### Finding the isotropic strain that gives ZrO2 (fluorite) a target shortest interatomic distance

Calculations with r2SCAN in the unnamed code are used to find out at which isotropic strain the shortest interatomic distance of ZrO2 (fluorite) equals 2.110 Å, to within 0.005 Å. Only the settings -4.29, -2.13, -1.38 and 0 % can be computed.

The starting point is 0 %, and the result there is 2.204 Å. A result that is too high can be corrected with a known relation, namely that stretching the lattice lengthens the bonds. Following it, the search continues at -1.38 %, which gives 2.173 Å.

A linear estimate from the last two results places the target near -4.18 %. The next run is therefore at -4.29 %, the closest setting available, and it gives 2.109 Å. This result is within the tolerance, so the search ends here.